# Selection of a crystal with a given electron affinity from a set of films that contain tin

An electron affinity of 5.75 eV, within 0.07 eV, is sought among 11 films that contain tin. For this purpose, the candidates are calculated individually with CP2K at the LDA level. The structures used here were obtained from a previous relaxation with PBE. Values of band gap from earlier calculations are given below for all candidates.

| candidate | crystal structure | film | band gap (eV) |
|---|---|---|---|
| Si2Ge3Sn(11-20) | P3m1 | 4.1 Å, H-capped | 1.913 |
| Si3SnC4(11-20) | P3m1 | 6.4 Å | 0.659 |
| Mg2Zn3SnSe3S3(10-10) | P31m | 12.1 Å | 1.407 |
| TiSnPb2O6(010) | Amm2 | 12.0 Å | 1.921 |
| CdSn2Te2Se(010) | P2_1/m | 6.6 Å | 0.451 |
| SiSn(11-20) | P3m1 | 4.3 Å, H-capped | 1.853 |
| GeSnN2(010) | Ima2 | 7.8 Å | 1.253 |
| Cs2SnI6(111) | Fm-3m | 20.9 Å | 0.166 |
| Si3GeSn2(11-20) | P3m1 | 8.4 Å, H-capped | 1.093 |
| Cs2SnCl6(111) | Fm-3m | 12.4 Å | 2.548 |
| CdSnTe3(11-20) | R3m | 6.5 Å | 0.241 |

The choice of the next candidate was guided by earlier results for films that contain tin, according to which the electron affinity mostly falls as the band gap rises. The calculation for Cs2SnCl6(111), chosen as the first candidate, gives 4.43 eV. Since the value is too low, the search moves to a smaller band gap. For GeSnN2(010), with 1.253 eV, 3.80 eV is obtained. For GeSnN2(010), the deviation from the target increased rather than decreased, indicating that the band gap does not fully account for the result. The search proceeds nonetheless. With the result below the target, Cs2SnI6(111) is selected next for its smaller band gap of 0.166 eV. This yields 5.73 eV. This crystal is thus the one sought, and no further candidates were calculated. In total, three runs were made.